The question here is at which pressure the lattice parameter a of LaYGa2O6 (P4/mmm) reaches 3.849 Å, within 0.002 Å, and calculations with PET-OMat-S in UPET are used to answer it. The calculations, however, can be carried out only at the settings 0, 2, 4 and 6 GPa, and the answer must therefore be sought among these values.

Starting at 0 GPa, one obtains 3.877 Å. It is known that pressure usually shortens the lattice parameters. With the current value too high, this fixes the side on which the search must continue, and the run with 4 GPa returned 3.850 Å. That is close enough to 3.849 Å, so no further run is needed.